At what biaxial strain in the (0001) plane does the volume per atom of HfAl2CdO6 (P-3m1) come to 11.087 Å³, within 0.030 Å³? Calculations with PBEsol in SIESTA will settle this. The calculations are limited to a fixed set of settings, namely -1.5, 0, +1.5 and +3 %, and no values in between are available.

We begin at +1.5 % and obtain 11.415 Å³.

The value so far is too high. Since stretching a crystal usually gives it more volume, the next setting should lie on the side this indicates, and so we take 0 %, which gives 11.239 Å³.

The straight line through the two most recent results crosses the target close to −1.3 %. So we run at −1.5 %, the nearest setting, and get 11.073 Å³.

The result is close enough to the target of 11.087 Å³, and no further runs are needed.